A wanted maximum zone-centre phonon frequency without LO shift and where to find it among crystals that contain silver

Using PBEsol in VASP 6.6.1, we calculate the maximum zone-centre phonon frequency without LO shift of 15 crystals that contain silver one at a time until we find one that reaches 193.9 cm⁻¹ within 20.0 cm⁻¹. Each candidate's mean nearest-neighbour distance is already available from earlier calculations, and the table below sets these values out.

\begin{tabular}{lrr}
\hline
candidate & structure & mean nearest-neighbour distance (Å) \\
\hline
AgRu3 & Cmmm & 2.6958 \\
NaAgO2 & C2/m & 2.0982 \\
LaAgPb2 & P4/nmm & 3.1311 \\
TlAgSe & Pnma & 2.8145 \\
ScGaAg2S4 & I-42m & 2.3583 \\
NiAg & WC type & 2.6742 \\
Ag3AsO4 & P-43n & 1.9589 \\
InAgSe2 & R-3m & 2.7894 \\
LiAg & I4\_1/amd & 2.7671 \\
TlAgHg2Te4 & I-42m & 2.7763 \\
SrGa2Ag3 & P6/mmm & 2.8008 \\
CsAgCl2 & Cmcm & 2.7468 \\
CuAgO & Cmme & 1.9072 \\
ZnAg2Ge & F-43m & 2.7870 \\
InCuAg2 & P3m1 & 2.7385 \\
\hline
\end{tabular}

Earlier results for crystals that contain silver show that those with a larger mean nearest-neighbour distance mostly have a lower maximum zone-centre phonon frequency without LO shift, and this guides our choice among the candidates.

For the first candidate, NiAg, the maximum zone-centre phonon frequency without LO shift comes to 242.3 cm⁻¹. This is too high, so a crystal with a larger mean nearest-neighbour distance is chosen next: LiAg, with a mean nearest-neighbour distance of 2.7671 Å. It gives 370.0 cm⁻¹. The result for LiAg moved away from the target, against the rule of thumb, so the mean nearest-neighbour distance is evidently not all that counts. We nevertheless continue the search. Since the result is too high, LaAgPb2 comes next. Its mean nearest-neighbour distance of 3.1311 Å is larger. The calculation gives 132.9 cm⁻¹. To raise the result, a candidate with a smaller mean nearest-neighbour distance is selected: SrGa2Ag3 (2.8008 Å), giving 191.0 cm⁻¹. This crystal thus meets the target of 193.9 cm⁻¹ within the tolerance, and the search is complete after four runs.